# Share of P replaced by As as a control on the lattice parameter a of Al3In2P5 (Imm2)

Which share of P replaced by As gives Al3In2P5 (Imm2) a lattice parameter a of 4.1026 Å, within 0.0070 Å, is the question here, and calculations with PBEsol in the unnamed plane-wave code settle it. Runs are available at 0, 40, 60, 80 and 100 % and at no other settings.

The search starts at 0 %, where the result is 3.9769 Å.

The initial run, at the extreme setting, undershoots. Since nothing lies further out, the search continues inward with 60 %, which returns 4.0559 Å.

Drawing a straight line through the two latest results puts the target near 95 %. At 100 %, the closest setting on offer, the result is 4.1231 Å.

A straight line through the last two runs reaches the target at about 88 %. The nearest available setting is 80 %, and it gives 4.0902 Å.

The neighbouring settings 80 % and 100 % give results on either side of 4.1026 Å, but neither falls within the tolerance. The closer of the two is 80 %, with 4.0902 Å. A straight line between the two results reaches the target at about 88 %.